Using SevenNet-l3i5+D3(BJ) in SevenNet, we determine the strain along [1-100] under uniaxial stress at which In6WO12 (R-3) attains a transverse strain of 0.33 %, to within 0.03 %. We compute this quantity only at -1, -0.5, +0.5 and +1 %.

At +0.5 %, the calculation yields −0.17 %. With the current value too low, we turn to −1 %, because a crystal that is stretched in one direction usually shrinks across it. This run yields 0.35 %. This run satisfies the tolerance and completes the search. Interpolating between the runs places a value of exactly 0.33 % at about −0.942 %.